At what share of Bi replaced by Mg is the mean nearest-neighbour distance of LiBi (P4/mmm) 3.1575 Å, to within 0.0100 Å? We find out with PET-OMat-S calculations in UPET 0.3.1. Runs are possible only at 0, 25, 50, 75 and 100 %.

A run at 75 % opens the search with 2.9835 Å. That is too low. One run does not show which way to go, so a second run follows at 50 %. It gives 3.1043 Å. The result moves closer but still misses the target. A run further on, at 25 %, gives 3.1587 Å. The result is close enough to the target of 3.1575 Å. The search stops here.